Target: lattice parameter b of Na2In3Pb3 (Pmmm) equal to 4.8307 Å, tolerance 0.0040 Å. Variable: share of Pb replaced by Sn. Method: PET-OMat-S. Program: UPET. Runs are available only at the following settings: 0, 33.3, 66.7 and 100 %.

At 0 %, the calculated value is 4.8901 Å. Run 1 was made at an extreme setting, and its result was too high. The search therefore continues on one side only, with 66.7 %. Result: 4.8232 Å. A setting between 0 % and 66.7 % is required, so the next run is at 33.3 %. The value obtained is 4.8334 Å. This value lies within the tolerance around the target of 4.8307 Å, so the search stops here. Interpolating between the calculated points, 4.8307 Å corresponds to a setting of about 42.1 %.